Matching a wanted density among crystals that contain platinum

This search runs through 12 crystals that contain platinum, one HSE06 calculation in VASP 6.6.1 at a time, until a density of 11.9 g/cm³, within 0.3 g/cm³, turns up.

We already know the mean atomic mass for all candidates. Here are the values.

```
candidate              mean atomic mass (u)
AlPt (CsCl type)                     111.03
PtRu (CsCl type)                     148.07
Ti4Pd3PtGe4 (P-43m)                   83.03
NbPt (CsCl type)                     143.99
CoPtSi (half-Heusler)                 94.03
PdPtSi (half-Heusler)                109.86
Pt4Se3S (P-1)                        131.16
PtS (P4_2/m)                         113.57
Hf3Pt (Pm-3n)                        182.64
Pt2SeS (P4_2)                        125.30
Li2AlPt (F-43m)                       58.99
Rb2PtCl6 (Fm-3m)                      64.30
```

Earlier results for crystals that contain platinum show that those with a higher mean atomic mass mostly have a higher density as well. This trend guides the choice of candidates. For AlPt, the first candidate, the calculation returns 12.8 g/cm³. To bring the value down, we try PdPtSi, with a mean atomic mass of 109.86 u, which is lower. It returns 12.0 g/cm³. This is the crystal the search is after, found after two runs.